Calculations with AM05 in SIESTA 5.4.2 were run one candidate at a time to find which of 15 crystals of the CsCl type gives a Debye temperature of 295 K within 20 K.

The table below records the volume per atom of each candidate, as obtained in earlier calculations.

```
candidate  volume per atom (Å³)
ScAg                      19.36
FeCo                      10.93
HfCu                      16.16
AlNi                      11.72
AlRh                      13.16
SrHg                      29.00
YAu                       22.05
SrTl                      33.29
CsBr                      40.01
CsCl                      35.17
MgAg                      17.90
SrMg                      35.25
LuAu                      21.02
SrCd                      31.48
CsI                       48.18
```

Previous results for crystals of the CsCl type had shown that a larger volume per atom was mostly accompanied by a lower Debye temperature, and the next pick was based on this.

CsBr was calculated first. Its Debye temperature came out at 135 K.

The value was below the target. SrHg followed, with a smaller volume per atom of 29.00 Å³, and yielded 174 K.

Since the value fell short of the target, ScAg was chosen for its smaller volume per atom of 19.36 Å³. The result was 291 K.

This crystal fulfilled the target, 295 K, and the search ended after three runs.